Which biaxial strain in the (10-10) plane gives ScTlS2 (P6_3/mmc) a mean nearest-neighbour distance of 2.7324 Å, within 0.0010 Å? Calculations with TPSS, carried out in VASP, settle this. Runs can be carried out at -1.2, 0, +1.2 and +2.4 %, and at no other setting.

At 0 %, the first calculation gives 2.7500 Å. The value so far is too high. It is known that stretching a crystal usually moves its atoms apart. The next run therefore uses -1.2 %, which gives 2.7318 Å. The target of 2.7324 Å is thus met within the tolerance. The search ends after two runs.